The target is a maximum zone-centre phonon frequency without LO shift of 169.5 cm⁻¹ for Au5Sn (R32), with a tolerance of 3.0 cm⁻¹. The setting varied is pressure. Each run is a PET-OMAD-S calculation in UPET 0.3.1. The settings that can be computed are 0, 5, 10, 15 and 20 GPa.

The first run, at 0 GPa, gives 131.6 cm⁻¹. An extreme setting was tried first. The value it gave was too low. Only one direction is left open. With 5 GPa, the value is 153.4 cm⁻¹. The next setting comes from a straight line through the last two runs, which gives about 8.7 GPa. The nearest available choice is 10 GPa. The run there gives 161.2 cm⁻¹. A linear estimate from the last two runs puts the target near 15.3 GPa. The run is made at 15 GPa, the closest available setting. The result is 171.2 cm⁻¹. This lies close enough to the target of 169.5 cm⁻¹. The search stops after four runs.